Here I looked for the isotropic strain that gives Ag2O (Pn-3m) a pressure of 10.4 GPa, allowing a deviation of 0.4 GPa. All runs used PBEsol in the unnamed code. Since the calculations can only be done at -3, -2.4, -1.8 and -0.6 %, the question really comes down to which of these settings gets closest.

At -2.4 %, the starting point, the result is 7.7 GPa. The current result is too low, and compressing the lattice raises the pressure. Putting those two together, the next setting to try was -3 %. It gave 10.2 GPa. That is close enough to 10.4 GPa, so no further runs were needed.